Pressure needed for a given shortest interatomic distance in LiI (rock salt)

At which pressure does the shortest interatomic distance of LiI (rock salt) reach 2.83 Å, within 0.03 Å? Calculations with PBE in the unnamed plane-wave code answer this. Calculations can be done for -2, -1, 0, 0.9, 2.1, 4.5, 9, 15, 22.5 and 30 GPa and for no other setting.

A run at 0 GPa comes first. It gives 3.01 Å. The current value is too high. The next setting follows from physics, because pressure usually brings the atoms closer together. We choose 2.1 GPa. It yields 2.92 Å.

By a linear estimate, the target lies at about 4.20 GPa. The next run is at 4.5 GPa, the nearest available setting. It yields 2.85 Å. This is within the tolerance of the target, 2.83 Å. The search ends here, after three runs.

The table below lists all runs in the order they were made.

| pressure (GPa) | shortest distance (Å) |
|---|---|
| 0 | 3.01 |
| 2.1 | 2.92 |
| 4.5 | 2.85 |